It was to be found at which biaxial strain in the (001) plane the density of Rh (fcc) comes to 12.861 g/cm³, within 0.020 g/cm³. For this, calculations were run with PBEsol in the unnamed plane-wave code. No runs can be made at settings other than -1.5, -0.75, 0, +0.75 and +1.5 %.

A first run was made at 0 % and gave 12.652 g/cm³. The run so far gave a value that is too low, and stretching a crystal usually lowers its density. This points towards -0.75 %, which was run next and gave 12.757 g/cm³. From a straight line through the last two runs, the target is expected at about -1.49 %. The closest available setting is -1.5 %, and it gave 12.862 g/cm³. The tolerance is met by this value, so the search was concluded.